Our target is a density of 5.467 g/cm³ for ZnCu2O4 (I4_1/amd), within 0.006 g/cm³. We vary the biaxial strain in the (100) plane and calculate each setting with MACE-MPA-0+D3(BJ) in MACE 0.3.16. We restrict the search to -1.5, -1, -0.5 and 0 %, since the setup allows runs at these settings only.

We begin with a run at 0 %, which gives 5.381 g/cm³.

The last run leaves the value too low. It is known that stretching a crystal usually lowers its density. Accordingly, the next run takes -1 %, giving 5.467 g/cm³.

This is within the tolerance, so the search ends.